**Searching crystals of space group P-4m2 that contain fluorine for a target lattice parameter a**

Which of 8 crystals of space group P-4m2 that contain fluorine has a lattice parameter a of 2.9155 Å, within 0.0500 Å? We calculate the lattice parameter a for one candidate at a time, using PBE in Quantum ESPRESSO 7.5.

The following table lists the mean atomic mass of the candidates, which is already known.

```
candidate,mean atomic mass (u)
Zr2HF,50.6
Cu2NF,40.0
LuVN2F2,48.7
ScTaN2F2,48.7
Ba2Ti2N3F3,46.9
TaInN2F2,60.3
Ti2HF,28.9
Ba2Zr2N3F3,55.6
```

Earlier results for crystals of space group P-4m2 that contain fluorine show a trend. Those with a higher mean atomic mass mostly have a larger lattice parameter a. I used this to choose the next candidate.

The first candidate is LuVN2F2. Its lattice parameter a comes out as 3.5274 Å. The result is above the target. The next candidate should have a lower mean atomic mass. We choose Cu2NF, at 40.0 u. It gives 2.9389 Å. That matches the target of 2.9155 Å within the tolerance. The search ends with this crystal.